Using optB88-vdW in VASP, candidates from 12 crystals that contain tellurium are calculated one after another until one has a volume per atom of 33.91 Å³, within 0.40 Å³. The mean atomic mass of each candidate is already known:

```json
[
  {"candidate": "Ga4TeSeS2 (P3m1)", "mean atomic mass (u)": 68.7},
  {"candidate": "Ga2TeSe (Pm)", "mean atomic mass (u)": 86.5},
  {"candidate": "Cu3GeTe (Pmmm)", "mean atomic mass (u)": 78.2},
  {"candidate": "GeSb2Te4 (R-3m)", "mean atomic mass (u)": 118.1},
  {"candidate": "LiGaTe2 (P-4m2)", "mean atomic mass (u)": 83.0},
  {"candidate": "Zn4TeSe3 (P-43m)", "mean atomic mass (u)": 78.3},
  {"candidate": "GeBi2Te4 (R3m)", "mean atomic mass (u)": 143.0},
  {"candidate": "Pb3Te2Se (P-3m1)", "mean atomic mass (u)": 159.3},
  {"candidate": "PbTe (rock salt)", "mean atomic mass (u)": 167.4},
  {"candidate": "AlCuTe2 (R3m)", "mean atomic mass (u)": 86.4},
  {"candidate": "MgZnTe2 (P4/mmm)", "mean atomic mass (u)": 86.2},
  {"candidate": "Ge5SnTeSe5 (P3m1)", "mean atomic mass (u)": 83.7}
]
```

Earlier results show a pattern for crystals that contain tellurium. Those with a higher mean atomic mass mostly also have a larger volume per atom, which guides the next pick. The first candidate is Ga2TeSe. Its volume per atom comes out at 28.41 Å³. The result falls short, so the search moves to a higher mean atomic mass: GeSb2Te4 (118.1 u) yields 31.97 Å³. On a straight line through the last two points, the target lies near a mean atomic mass of 135.3 u. GeBi2Te4 (143.0 u) is nearest and yields 34.15 Å³. The match to 33.91 Å³ identifies this crystal as the one sought. Three runs were made in all.